## Crystals of space group Cmmm: a search by volume per atom

The task is to find, among 12 crystals of space group Cmmm, a crystal whose volume per atom is 9.76 Å³ within 0.30 Å³. I run PBEsol in the unnamed code for one candidate after another. The mean atomic mass is known for all candidates. The table below shows it.

```
candidate  mean atomic mass (u)
TiSi2                        35
ZrC                          52
Ta3O7F                       61
C                            12
AlNi4Bi                      78
TiTa                        114
KZnF3                        32
Ba                          137
TiW                         116
Ti3O4                        30
TiAl                         37
MgW                         104
```

In earlier results for crystals of space group Cmmm, the mean atomic mass and the volume per atom mostly rise together: a higher mean atomic mass usually means a larger volume per atom. I let this guide the search.

I begin the search with TiTa and obtain 17.05 Å³. Since the value is too high, I move to MgW, whose mean atomic mass is lower at 104 u. The result is 16.63 Å³. Too high. The next candidate should have a lower mean atomic mass, so I pick AlNi4Bi (78 u), which gives 13.70 Å³. From a linear estimate through the last two results, I expect the target near a mean atomic mass of 43 u. The closest remaining candidate is TiAl, at 37 u. It yields 15.72 Å³. The rule of thumb fails for TiAl, whose result moved away from the target. Clearly mean atomic mass does not decide everything. I continue. I need a lower value, so I go to a crystal with a lower mean atomic mass. For Ti3O4, with 30 u, I get 9.96 Å³. With this result I have found the crystal I was looking for.